# Pressure as a control on the lattice parameter a of ZrRu3C (Pm-3m)

Using PBE in SIESTA, the pressure is varied until the lattice parameter a of ZrRu3C (Pm-3m) lies within 0.0020 Å of 4.0904 Å. Only the settings 0, 2, 4 and 6 GPa were available for the runs.

A first run is made at 0 GPa and gives 4.1004 Å. With the value too high, the choice of the next setting follows from the fact that pressure usually shortens the lattice parameters. It is 2 GPa, with a result of 4.0897 Å. With this value inside the tolerance, the search stops after two runs.